This report covers a search for the pressure that gives AlB7P8 (Pmm2) a lattice parameter b of 13.150 Å within 0.070 Å, based on r2SCAN+D3(BJ) calculations in GPAW. No settings other than 0, 1, 2 and 4 GPa can be run.

Starting at 0 GPa, the result is 14.552 Å. The result so far is too high, and pressure usually shortens the lattice parameters. On that basis the search continues with 2 GPa, which returns 13.719 Å.

Fitting a straight line to the last two results puts the target near 3.4 GPa. A run at 4 GPa, the nearest available setting, yields 13.192 Å. This is within tolerance of the target, and the search ends.